Which of 10 crystals that contain selenium has a band gap of 2.451 eV, within 0.070 eV? The band gap was calculated with WC in FLEUR MaX-R8.1, one candidate at a time. Be aware that the structures were not relaxed with the same method. The relaxation was done earlier with r2SCAN.

The table below gives the mean atomic mass of each candidate, which is known beforehand.

```
candidate    structure  mean atomic mass (u)
PtSe         rock salt                 137.0
Hg2TeSe            R3m                 151.9
MgSe       zinc blende                  51.6
Ca3PbSe4          Pmmm                  80.4
InCuSe2          P-4m2                  84.1
Mn2TeSe         P4/mmm                  79.1
ZnPbSeS         P4/mmm                  95.9
MgCdSe2          P-4m2                  73.7
Zn2SeS              Cm                  60.4
MgSe2         P6_3/mmc                  60.7
```

The choice is guided by earlier results for crystals that contain selenium. In these, crystals with a higher mean atomic mass mostly have a smaller band gap. Starting with Ca3PbSe4, the calculated band gap is 1.842 eV. The value falls short, which points to a crystal with a lower mean atomic mass. Next is Zn2SeS (60.4 u), giving 1.496 eV. Here Zn2SeS moved the result away from the target, against expectation from the rule of thumb. The mean atomic mass alone does not settle it, and we go on. Since the value is too low, the next candidate should have a lower mean atomic mass. That is MgSe, at 51.6 u, and it yields 2.497 eV. That matches the target of 2.451 eV, and the search ends with this crystal.